Goal: among 11 crystals that contain molybdenum, find one with a minimum direct gap of 1.459 eV within 0.020 eV. Each candidate is calculated in turn with PBE+D3(BJ) using GPAW.

Known values of the volume per atom, from earlier calculations, for each candidate:

```
candidate         volume per atom (Å³)
WMo2SeS5 (P3m1)                  17.62
MoS2 (R3m)                       17.16
Mo2Se3S (P2_1/m)                 19.12
Mo2Se3S (P2/m)                   19.07
Mo2TeSeS2 (Cm)                   19.25
WMoS4 (Pm)                       17.27
WMoS4 (P-6m2)                    17.33
Mo5Te3Se7 (Cm)                   21.03
MoSe2 (P6_3/mmc)                 19.67
WMoSe4 (Pmma)                    19.75
Mo4Se7S (Pm)                     19.38
```

Guiding the choice is a trend from earlier results for crystals that contain molybdenum: those with a larger volume per atom mostly have a smaller minimum direct gap.

For Mo4Se7S, the first candidate, the minimum direct gap is 1.042 eV.

Since the result falls short of the target, WMoS4 (Pm) follows, with a smaller volume per atom of 17.27 Å³, and yields 1.585 eV.

From the last two results, a straight line points to a volume per atom near 17.76 Å³. Running WMo2SeS5, at 17.62 Å³, gives 1.452 eV.

That matches the target of 1.459 eV, so this is the crystal the search was looking for. Total: three runs.